Finding the pressure that gives LaPd2Ge2 (I4/mmm) a chosen volume per atom

For LaPd2Ge2 (I4/mmm), the volume per atom depends on pressure. Which value gives 19.858 Å³, within 0.050 Å³? PBE calculations in the unnamed code decide. Each run must use one of the listed settings. These are 0, 2, 4 and 6 GPa.

At 2 GPa, the first run gives 19.463 Å³. Here the result is too low. It is known that pressure lowers the volume per atom. Following this, we try 0 GPa. It yields 19.829 Å³. That is close enough to 19.858 Å³. The search stops after two runs.